**Share of Ta replaced by Nb and the lattice parameter a of Ta3N5 (Cmcm)**

At which share of Ta replaced by Nb does the lattice parameter a of Ta3N5 (Cmcm) reach 3.884 Å, within 0.001 Å? Calculations with PBEsol in VASP answer this. The available settings are 0, 33.3, 66.7, 83.3 and 100 %. No others can be used.

A first run at 100 % gives 3.865 Å. The search started from an extreme setting. That run gave a value that was too low. All remaining settings therefore lie on one side. The next choice was 66.7 %, which gave 3.873 Å. By a linear estimate from the last two runs, the target lies near 21 %. The closest setting is 33.3 %. Its result is 3.878 Å. The step helped but was too small. Going on to 0 % gives 3.884 Å. This is close enough to the target of 3.884 Å. The search stops here.